We are given 8 crystals that contain titanium and need one with a maximum zone-centre phonon frequency without LO shift of 806.3 cm⁻¹, to within 20.0 cm⁻¹. Candidates are calculated one by one using MACE-MPA-0 in MACE 0.3.16. We start from the mean atomic mass, which is known for all candidates:

| candidate | structure | mean atomic mass (u) |
|---|---|---|
| LiLaZrTiO6 | P2/m | 38.09 |
| NaTi2SbC | P4/mmm | 50.50 |
| SrTiAl2O6 | R32 | 28.54 |
| Ti5Ir3 | P4/mmm | 102.00 |
| Zr2HfTi3N6 | Cm | 49.05 |
| ZrHf2TiN4 | P2/m | 69.01 |
| TiAlIrRu | P4mm | 92.03 |
| TiTaMo2 | Heusler | 105.18 |

Here we rely on earlier results for crystals that contain titanium, in which a higher mean atomic mass mostly goes together with a lower maximum zone-centre phonon frequency without LO shift.

1. Starting with TiAlIrRu, the calculation gives a maximum zone-centre phonon frequency without LO shift of 367.3 cm⁻¹.
2. Too low, then. Next is SrTiAl2O6, whose mean atomic mass of 28.54 u is lower, and it yields 797.4 cm⁻¹.

Here we have found the crystal in question, and no further run is needed.